### Tuning the minimum direct gap of Na3Ag2F5 (Immm) by strain along [001] under uniaxial stress

The task is to find the strain along [001] under uniaxial stress that brings the minimum direct gap of Na3Ag2F5 (Immm) to 1.248 eV within 0.006 eV. To this end, calculations were performed with LDA in SIESTA 5.4.2. Before the present calculations, PBE had been used to relax the crystal structures. Calculations can be carried out only at the following settings: -2, -1, 0, +1 and +2 %.

The initial run was made at 0 % and produced 1.186 eV. To determine the direction of change, given that the value is too low, a second run was made at +2 %. It produced 1.244 eV. The tolerance is met, and the search is accordingly closed.